The question is which strain along [0001] under uniaxial stress brings the mean nearest-neighbour distance of Al2GaAs2P (P3m1) to 2.443 Å, within 0.001 Å. Calculations with PBE in GPAW 26.7.0 answer it. The set of possible settings is limited to -1, -0.5, 0, +0.5 and +1 %.

Run one is at −1 %. It gives 2.431 Å. The value so far is too low. It is known that stretching a crystal usually moves its atoms apart. This points to −0.5 %. The run there gave 2.435 Å. A straight line through the last two runs reaches the target near +0.50 %. The nearest available setting is +0.5 %. It gives 2.441 Å. The linear estimate from the last two runs is about +0.83 %. The closest setting on offer is +1 %. The result is 2.443 Å. The result lies within the tolerance. No further runs are needed.